The pressure at which the Fermi velocity of TiH (P4_2/mmc) reaches 2.46 ×10⁵ m/s, within 0.01 ×10⁵ m/s, was sought by calculations at the PBE level with VASP. For this search, computations are limited to the settings 0, 2.5, 5, 7.5 and 10 GPa.

A first calculation was made at 0 GPa, yielding 2.41 ×10⁵ m/s.

A value below the target was obtained in the first run, which used a setting at one end of the range. The search is therefore continued on the one remaining side, with 2.5 GPa. The result is 2.46 ×10⁵ m/s. The tolerance is met, and the search is concluded with two runs in total.